# Finding the pressure that gives ZrGeO4 (I-4m2) a chosen lattice parameter a

For ZrGeO4 (I-4m2), we search for the pressure that brings the lattice parameter a to 3.8153 Å, accepting any result within 0.0030 Å. All runs use PBE in CP2K 2026.2. Runs are available at 0, 2, 4, 6 and 8 GPa and at no other settings.

We begin at 0 GPa and obtain 3.8721 Å. The value obtained so far is too high. Since pressure usually shortens the lattice parameters, the next run uses 2 GPa, which gives 3.8568 Å. From the last two results, a linear estimate places the target at roughly 7.4 GPa. The run at 8 GPa, the nearest available setting, yields 3.8173 Å. The result is close enough to the target of 3.8153 Å, and no further runs are needed.